Question: which of the 13 crystals of three elements reaches a mean nearest-neighbour distance of 1.697 Å, within 0.030 Å? It is answered by calculating one candidate at a time with r2SCAN+D4 in the unnamed plane-wave code.

Already available for every candidate is its mean atomic mass:

| candidate | mean atomic mass (u) |
|---|---|
| Al2In3N5 (I-4m2) | 47 |
| NaLiH2 (P4/mmm) | 8 |
| TeH3C4 (P2_1/c) | 22 |
| InB3As4 (P-43m) | 56 |
| RbPF6 (R-3) | 29 |
| InCuBr4 (P2/m) | 83 |
| Al3BAs4 (P-43m) | 49 |
| AlAgSe2 (I-42d) | 73 |
| NaGaO2 (P3m1) | 31 |
| SrCaO2 (P4/mmm) | 40 |
| Al2AsP (R3m) | 40 |
| B3P2N (Cmc2_1) | 18 |
| MgZnO2 (R-3m) | 30 |

Since earlier results for crystals of three elements mostly pair a higher mean atomic mass with a larger mean nearest-neighbour distance, this trend directs the search.

The first candidate is AlAgSe2, with a mean nearest-neighbour distance of 2.455 Å. That is too high, so a crystal with a lower mean atomic mass comes next: NaGaO2, with a mean atomic mass of 31 u. It gives 1.889 Å. The straight line through the last two points meets the target at a mean atomic mass near 17 u. The candidate closest to this is B3P2N (18 u): 1.711 Å. This is the crystal that was looked for, so the search ends here.